Target: a minimum direct gap of 2.7 eV, within 0.1 eV, among 12 crystals of space group Cm. Each candidate is calculated separately with r2SCAN in GPAW. All structures had been relaxed with PBE before these calculations.

The following table gives the mean atomic mass, known beforehand, for every candidate.

```
candidate   mean atomic mass (u)
Zr2HfGeO8                     47
YScGa4N6                      41
GaIn3As2P2                    78
HfIn2GeO7                     54
GaInS3                        56
Sc3InO6                       35
ScAlIn2N4                     45
AlGa7As8                      70
In2SiGeO7                     40
YAlGa4N6                      40
LuGa3O6                       48
Al3BiO6                       39
```

In earlier results for crystals of space group Cm, mean atomic mass and minimum direct gap mostly move in opposite directions, with a higher mean atomic mass corresponding to a smaller minimum direct gap. Candidates are chosen accordingly.

1. Starting with Zr2HfGeO8 gives 4.3 eV.
2. The result is too high. AlGa7As8, with a higher mean atomic mass of 70 u, follows and gives 0.8 eV.
3. Linear estimate from the last two points: target at a mean atomic mass of about 58 u. Closest remaining candidate: GaInS3, at 56 u. Result: 1.4 eV.
4. Since the result falls short of the target, the search turns to LuGa3O6, whose mean atomic mass is lower, at 48 u. Its result is 2.7 eV.

With a deviation from 2.7 eV inside the tolerance, this crystal is the one sought.